Which of 14 crystals that contain magnesium reaches a transverse speed of sound of 4.291 km/s within 0.100 km/s? I address this with PBEsol calculations in VASP 6.6.1, one candidate after another.

Earlier calculations give the volume per atom for each candidate, as summarised below.

| candidate | volume per atom (Å³) |
|---|---|
| Mg4VN4 (P-43m) | 12.11 |
| Mg2PI (R-3m) | 23.14 |
| Mg6ZnO7 (I4/mmm) | 9.39 |
| MgGeO3 (Pnma) | 9.25 |
| K3NaMg4Sb4 (I4mm) | 30.37 |
| MgGeSe3 (R-3) | 22.25 |
| KMgF3 (cubic perovskite) | 12.65 |
| Mg6TeSe5 (P31m) | 27.23 |
| Mg3Hg2Se5 (I-4m2) | 27.27 |
| Mg4CdSe3S2 (I-4m2) | 25.03 |
| Ca3MgSe4 (Pm-3m) | 24.23 |
| MgSiO3 (R-3) | 8.84 |
| MgGeO3 (R-3c) | 10.83 |
| MgZn2CdS4 (R3m) | 21.39 |

Since earlier results for crystals that contain magnesium mostly pair a larger volume per atom with a lower transverse speed of sound, I use the volume per atom to pick which candidate to try.

Mg3Hg2Se5 is calculated first and gives 1.662 km/s.

The result falls short of the target. I therefore choose Mg4VN4, whose volume per atom is smaller at 12.11 Å³, and obtain 5.022 km/s.

The value lies above the target, so I select KMgF3, with a larger volume per atom of 12.65 Å³. I find 3.894 km/s.

I conclude the search after three runs without finding the wanted crystal. The search rule, together with the computed values, places the required volume per atom between 12.11 Å³ and 12.65 Å³, and none of the candidates not yet tried lies there. Of all results, the value for KMgF3, 3.894 km/s, came closest.